This section describes how I searched for the biaxial strain in the (001) plane at which the maximum zone-centre phonon frequency without LO shift of AlP (zinc blende) equals 416 cm⁻¹ within 1 cm⁻¹, with calculations at the RPBE level in VASP. Only 0, +0.75, +1.5 and +2.25 % can be used as settings.

The first run, at 0 %, gives 420 cm⁻¹.

First run: an extreme setting, and the value is too high. There is nothing further out in that direction, so the search moves the other way. +0.75 % gives 417 cm⁻¹. The value is within the tolerance, so the search was complete after two runs.